Finding the biaxial strain in the (0001) plane that gives GeSnTeSe (R3m) the wanted in-plane stress

So here's the problem: for GeSnTeSe (R3m), what biaxial strain in the (0001) plane gives an in-plane stress of -2.060 GPa, to within 0.300 GPa? We'll work it out with PBEsol calculations in CP2K. We can only run the calculation at a fixed set of settings, namely -3, -1.5, +1.5 and +3 %.

We start at +3 % and get 2.339 GPa. The value so far is too high. We know that more stretching needs more tensile stress, so the next setting should lie on the side that corrects this. That points to -1.5 %, which gives -1.321 GPa. If we draw a straight line through the last two runs, it reaches the target at about -2.4 %. The nearest setting we can use is -3 %, and that gives -2.721 GPa. Here we run out of settings. The target, -2.060 GPa, falls between the results for -3 % and -1.5 %, which sit next to each other in the list, yet both miss the tolerance. The nearest is -3 % with -2.721 GPa, and a linear estimate between them puts the target at roughly -2.3 %.